Target: a mean nearest-neighbour distance of 1.981 Å, with a tolerance of 0.040 Å. Candidates: 9 crystals of space group P-3m1. Each is calculated in turn with rev-vdW-DF2 in VASP. For each candidate, the mean atomic mass is known in advance:

| candidate | mean atomic mass (u) |
|---|---|
| Ni2Ge2O5 | 38.1 |
| SbTe | 124.7 |
| Pt2SeS3 | 94.2 |
| PtSn4Se10 | 97.3 |
| Zr2VSe6 | 78.6 |
| Ga2GeBi2Te7 | 126.9 |
| Mg2Sc2Te2S3 | 54.4 |
| PtWSe4 | 115.8 |
| NiPt3O8 | 64.3 |

The choice is guided by earlier results for crystals of space group P-3m1, where a higher mean atomic mass mostly went along with a larger mean nearest-neighbour distance.

We start with Zr2VSe6. Its mean nearest-neighbour distance comes out as 2.636 Å.

That result is too high, so a crystal with a lower mean atomic mass comes next: Ni2Ge2O5, whose mean atomic mass is 38.1 u. It gives 1.955 Å.

This crystal meets the target, and the search ends after two runs.